**Maximum zone-centre phonon frequency without LO shift of crystals that contain ruthenium and selection of a candidate**

The aim is to identify which of 10 crystals that contain ruthenium has a maximum zone-centre phonon frequency without LO shift of 757 cm⁻¹, within 20 cm⁻¹. The maximum zone-centre phonon frequency without LO shift is calculated for one candidate at a time with SevenNet-l3i5 in SevenNet. The table below lists the candidates together with their mean atomic mass, which is available beforehand.

<table>
<tr><th>candidate</th><th>mean atomic mass (u)</th></tr>
<tr><td>Ni2RuSn (Heusler)</td><td>84.29</td></tr>
<tr><td>Al4CoNiRu2 (I4/mmm)</td><td>53.46</td></tr>
<tr><td>SrRuS3 (cubic perovskite)</td><td>56.97</td></tr>
<tr><td>Ba2NbRuO6 (P4/mmm)</td><td>56.46</td></tr>
<tr><td>RuS2 (Pa-3)</td><td>55.06</td></tr>
<tr><td>Co2Ru2Si3Ge (Pm)</td><td>59.61</td></tr>
<tr><td>Ca2HfRuO6 (C2/m)</td><td>45.57</td></tr>
<tr><td>NbAgRu2 (Heusler)</td><td>100.73</td></tr>
<tr><td>NiRu11 (Pmm2)</td><td>97.54</td></tr>
<tr><td>Zn3Ru2 (P4_132)</td><td>79.66</td></tr>
</table>

In earlier results for crystals that contain ruthenium, the mean atomic mass and the maximum zone-centre phonon frequency without LO shift mostly move in opposite directions: a higher mean atomic mass goes with a lower maximum zone-centre phonon frequency without LO shift. This trend is used in selecting the next candidate.

NiRu11 was calculated first and yielded 240 cm⁻¹. To bring the value up, the next pick had a lower mean atomic mass. It was Ca2HfRuO6, whose mean atomic mass was 45.57 u, and the result was 769 cm⁻¹. The result lies within the tolerance, and the crystal is taken as the one that was looked for.